The question is which of 12 crystals of space group F222 has a density of 7.1 g/cm³, within 0.3 g/cm³. The density is calculated for one candidate at a time with PBE in VASP.

For every candidate, the known mean atomic mass is given in the following table.

```
candidate   mean atomic mass (u)
TiNiSi2Ge2                  51.3
HfNbGe4                     93.7
ZrWSi4                      64.6
TiAl4Mo                     42.0
Cd2NiAuPb2                 149.1
TiPdSi                      60.8
Cd2AuPtPb2                 171.9
TiTaAl4                     56.1
Na4VAlO6                    22.2
Cd2AgAuPb2                 157.3
TaVSi4                      57.4
SiCO4                       17.3
```

The choice draws on earlier results for crystals of space group F222: those with a higher mean atomic mass mostly show a higher density. Starting with Cd2AgAuPb2, the calculation gives 10.6 g/cm³. Since the result is above the target, the next candidate has a lower mean atomic mass. The choice is HfNbGe4 (93.7 u), which gives 9.1 g/cm³. Too high. Next comes TaVSi4, whose mean atomic mass is lower, at 57.4 u, and its result is 6.9 g/cm³. Thus the crystal being looked for is found after three runs.